**Minimum direct gap of AlGa5As4P2 (R3) as a function of pressure**

This section determines the pressure at which AlGa5As4P2 (R3) has a minimum direct gap of 0.82 eV, within 0.02 eV, using PBE in GPAW 26.7.0. For this search, the permitted settings are 0, 2, 4 and 6 GPa and no others.

The first run, at 0 GPa, gives 0.68 eV.

A value that is too low, from a first run at an extreme setting, leaves settings on one side only. Next in line was 4 GPa, which gave 0.95 eV.

According to a straight line through the last two runs, about 2.1 GPa should meet the target. The run at 2 GPa, the closest setting, gives 0.83 eV.

This lies within the tolerance, and the search ends here.